**CaSe (rock salt): setting the electron affinity by thickness of a film with (001) faces**

The task for CaSe (rock salt) is to find the thickness of a film with (001) faces that brings its electron affinity to 2.634 eV, within 0.007 eV, using PBE calculations in Quantum ESPRESSO. We can run at 8.9, 11.9, 14.9 and 17.9 Å, with nothing in between.

First run at 8.9 Å: 2.506 eV.

Since the opening run already used the extreme setting and fell short, the search can only move one way from here. Running 11.9 Å next: 2.596 eV.

The value moved toward the target without reaching it. A run further along, at 14.9 Å, returns 2.613 eV.

That step went the right way but not far enough, so the next run goes further, to 17.9 Å. It gives 2.636 eV.

This meets the tolerance. Search finished.